Among 12 crystals of space group P-3m1, one was sought whose formation energy came to -0.6207 eV/atom, to within 0.0800 eV/atom. The candidates were calculated one by one with PBEsol, using Quantum ESPRESSO 7.5. Previous calculations supplied the mean nearest-neighbour distance of all candidates, which are set out in the following table.

```
candidate,mean nearest-neighbour distance (Å)
MgBe2N2,1.851
VMo2N3,2.102
Y3Cu2Au,2.942
YGa2InO6,1.992
TiNb2N3,2.148
Ba3SrTa2O9,2.169
Al2Cu,2.541
SrCaCd4Sb4,2.944
CaZn2Sb2,2.768
Ti2TaC3,2.168
Ti3NO2,2.091
ScAuTe2,2.916
```

In choosing among the candidates, use was made of earlier results for crystals of space group P-3m1: those with a larger mean nearest-neighbour distance had mostly shown a higher formation energy.

The first crystal calculated was Ti3NO2. Its formation energy came out at -2.3552 eV/atom. Too low a value led to ScAuTe2, whose mean nearest-neighbour distance of 2.916 Å was larger. The calculation gave -0.6670 eV/atom. This crystal matched the target, and the search was complete after two runs.